Among 12 crystals that contain hafnium, which has a Debye temperature of 605.6 K? We accept a deviation of 20.0 K. The Debye temperature comes from PET-MAD-S 1.6+D3(BJ) calculations in UPET, one candidate at a time.

The table gives the known mean atomic mass of each candidate.

\begin{tabular}{lr}
\hline
candidate & mean atomic mass (u) \\
\hline
HfNF (half-Heusler) & 70.5 \\
ZrHfMo4O16 (C2/m) & 41.3 \\
HfSiSe (P4/nmm) & 95.2 \\
HfSiSn2O8 (Cmmm) & 47.7 \\
HfSi4GeN8 (F-43m) & 34.0 \\
Hf3Ge3N8 (C2) & 61.8 \\
ZrHf3Sn4S16 (P2/m) & 67.3 \\
ZrHf3Si4S4 (I4mm) & 72.3 \\
Hf2TiSi3C6 (Cm) & 46.8 \\
HfPtGe (half-Heusler) & 148.7 \\
HfPtSi (half-Heusler) & 133.9 \\
HfSi3O8 (P2/m) & 32.6 \\
\hline
\end{tabular}

For crystals that contain hafnium, earlier results show that a higher mean atomic mass mostly goes with a lower Debye temperature. This guides the choice.

We start with ZrHf3Si4S4, which gives 459.8 K. The result falls short of the target, so a lower mean atomic mass is needed. HfSiSn2O8 has 47.7 u and gives 614.0 K. That matches the target of 605.6 K. The search ends here.